## Which of the crystals that contain aluminium has the wanted band gap

This entry searches 9 crystals that contain aluminium for one with a band gap of 1.419 eV, within 0.200 eV. Candidates are calculated one by one with PW91 in ABINIT 10.8.3. Geometries were not relaxed here. They were taken from a relaxation with PBEsol. The table lists the mean atomic mass of all candidates, known beforehand.

```
candidate	mean atomic mass (u)
AlIn3As2P2 (Cm)	73
YScAlN3 (Amm2)	34
Al2Ga3Sb4As (Imm2)	83
AlInO3 (P6_3/mmc)	38
GaAlP2 (Cm)	40
Al3GaO6 (R3)	25
KNa2AlF6 (Fm-3m)	23
ScAlGaN3 (P3m1)	31
ScAl2GaN4 (P4mm)	28
```

For crystals that contain aluminium, earlier results indicate that the band gap is mostly smaller where the mean atomic mass is higher. The search uses this to decide which candidate to try.

The search starts with AlIn3As2P2. The result is 0.613 eV. Below the target. A lower mean atomic mass is needed, so GaAlP2 comes next, with 40 u. Its result is 1.530 eV. This is the one that was looked for, with the target of 1.419 eV met.